# Crystals of three elements: crystal with a given mean nearest-neighbour distance

We seek, among 12 crystals of three elements, one whose mean nearest-neighbour distance is 1.61 Å within 0.04 Å, calculating the mean nearest-neighbour distance of one candidate at a time with SevenNet-0 in SevenNet.

Known in advance, the mean atomic mass of every candidate:

```
candidate,mean atomic mass (u)
Li3Al2Bi2 (C2/m),70
Al5Cu4Ag3 (Cmm2),59
Nb2CN (P4/mmm),53
Zr3Si3N8 (R-3m),34
BaCo2As2 (I4/mmm),81
Hf5GeN8 (Pm),77
SiGe3O8 (Cmmm),31
CoNi2Si6 (Immm),38
Sc2GeTe4 (Fmmm),96
VNi2Sn (Heusler),72
MnFeNi (Cm),56
AsPO4 (Cmcm),28
```

Trend for crystals of three elements from earlier results: higher mean atomic mass, mostly larger mean nearest-neighbour distance. The candidates are chosen accordingly.

1. For MnFeNi, the first candidate, the mean nearest-neighbour distance is 2.40 Å.
2. The result exceeds the target. Next: AsPO4, whose mean atomic mass is lower (28 u). Result: 1.64 Å.

The result matches the target 1.61 Å, so this is the crystal looked for. The search stops after two runs.